Finding a crystal with a given effective electron mass among crystals that contain oxygen

Among 9 crystals that contain oxygen, which one has an effective electron mass close to 0.431 mₑ? We accept anything within 0.020 mₑ. Each run is a PBEsol calculation in SIESTA. All structures had already been relaxed with PBE. The values here were calculated on those structures. Here is the band gap of each candidate. We know these from earlier calculations.

```
candidate           band gap (eV)
YAlO3 (R-3c)                 4.98
NaSn2BiO6 (P4mm)             0.56
Cs4NaLi3Si2O8 (P1)           3.35
Ta3NbO10 (Pmm2)              1.58
SiGeN2O (P2_1)               3.64
Zr3GeO8 (P-4m2)              0.88
RbLuSO (R3m)                 1.89
Ba2TaAlO6 (P4/mmm)           0.81
HfTiPb2O6 (P4mm)             1.70
```

We can lean on earlier results for crystals that contain oxygen. In those, the effective electron mass is mostly larger where the band gap is larger. So we pick candidates with that in mind. The search begins with SiGeN2O. Its effective electron mass is 0.505 mₑ. The result is too high, so the next band gap should be smaller. Cs4NaLi3Si2O8 has 3.35 eV. It gives 0.434 mₑ. This is close enough to 0.431 mₑ. So this crystal is the one we wanted.